The aim is to find the share of Zn replaced by Mg at which Zn2GeSnN4 (Pc) has a formation energy of -0.3010 eV/atom, within 0.0200 eV/atom. The runs were made with PET-OMat-S in UPET. For this question the available settings are 0, 25, 50, 75 and 100 %. No other values can be computed.

The search starts at 75 %, with a result of -0.4068 eV/atom. With the result too low and only one point so far, a second run at 50 % is needed. It yields -0.3071 eV/atom. Since this falls within the tolerance, the search is complete after two runs.